Tuning the mean nearest-neighbour distance of ZrGeO4 (I4_1/a) by biaxial strain in the (100) plane

The question is at which biaxial strain in the (100) plane the mean nearest-neighbour distance of ZrGeO4 (I4_1/a) reaches 1.8348 Å, within 0.0006 Å. Calculations with PET-OMAD-S in UPET answer it. Runs are available only at -1.6, -0.8, 0, +0.8 and +1.6 %.

The first setting is +0.8 %. It gives 1.8414 Å.

The last result was too high. The next setting was chosen on the side indicated by a known effect. That effect is that stretching a crystal usually moves its atoms apart. With 0 %, the value is 1.8392 Å.

A straight line through the last two runs reaches the target at about −1.60 %. The nearest available setting is −1.6 %. It gives 1.8331 Å.

From a straight line through the last two runs, the target lies at about −1.15 %. At −0.8 %, the nearest setting, the result is 1.8361 Å.

No setting meets the target of 1.8348 Å. The two neighbouring settings −1.6 % and −0.8 % give results on either side of it. Both miss the tolerance. The best available setting is −0.8 %, which gives 1.8361 Å. Linear interpolation puts the target near −1.15 %.